### Matching a target Fermi velocity within a set of crystals with the half-Heusler structure

Search among 8 crystals with the half-Heusler structure for a Fermi velocity of 12.713 ×10⁵ m/s, within 0.100 ×10⁵ m/s. Method: HSEsol in the unnamed plane-wave code, one candidate per run. Earlier calculations give the following values of mean nearest-neighbour distance for the candidates.

| candidate | mean nearest-neighbour distance (Å) |
|---|---|
| PdPtSi | 2.440 |
| PtRhSi | 2.409 |
| InCuSn | 2.733 |
| InNiSn | 2.637 |
| InAuSn | 2.844 |
| PtSiGe | 2.525 |
| LiInSn | 2.775 |
| CoPtSi | 2.340 |

Earlier results for crystals with the half-Heusler structure show that those with a larger mean nearest-neighbour distance mostly have a higher Fermi velocity. This guides the choice of candidates.

Candidate 1, PtSiGe: Fermi velocity 11.034 ×10⁵ m/s.

The value is too low. InCuSn, with a larger mean nearest-neighbour distance of 2.733 Å, comes next and gives 13.148 ×10⁵ m/s.

By a linear estimate from the last two results, the target lies at about 2.690 Å in mean nearest-neighbour distance. Next is InNiSn (2.637 Å): 12.679 ×10⁵ m/s.

This is the crystal that was sought. The search ends.